Target: mean nearest-neighbour distance of 2.14 Å, within 0.03 Å, among 11 crystals of space group P-4m2. Method PET-MAD-S 1.6, program UPET, one candidate per run.

Known mean atomic masses of the candidates:

```
candidate  mean atomic mass (u)
Zn6Te5S                      89
Cd6Te5S                     112
In2SbP                       96
Ge3C                         57
Mg2TeSe                      64
GaSbP2                       63
AlInBi2                     140
SiSn2Pb                     118
Hg6Te5S                     156
Ti3GeO8                      29
Ga4Sb3As                     90
```

The selection was guided by earlier results for crystals of space group P-4m2, according to which those with a higher mean atomic mass mostly have a larger mean nearest-neighbour distance.

1. First run, Ga4Sb3As: mean nearest-neighbour distance 2.59 Å.
2. The value exceeds the target. A lower mean atomic mass is chosen, that of Ti3GeO8 (29 u), giving 1.91 Å.
3. The target corresponds, by a straight line through the two latest results, to a mean atomic mass of about 50 u. Ge3C is closest at 57 u. It gives 2.16 Å.

With this result the search ends, since this crystal is the one being looked for.